Tuning the mean nearest-neighbour distance of AlFe3 (Fm-3m) by strain along [111] under uniaxial stress

We run LAMMPS 22 Jul 2025 with MEAM at several values of the strain along [111] under uniaxial stress until the mean nearest-neighbour distance of AlFe3 (Fm-3m) lies within 0.005 Å of 2.431 Å. We restrict the calculations to the settings -3.6, -2.4, -1.2 and 0 %, since the setup admits no others.

We start at 0 % and obtain 2.493 Å. So far the value is too high. We know that stretching a crystal usually moves its atoms apart. The next run therefore uses −2.4 % and returns 2.431 Å. This lies within the tolerance, and the search ends after two runs.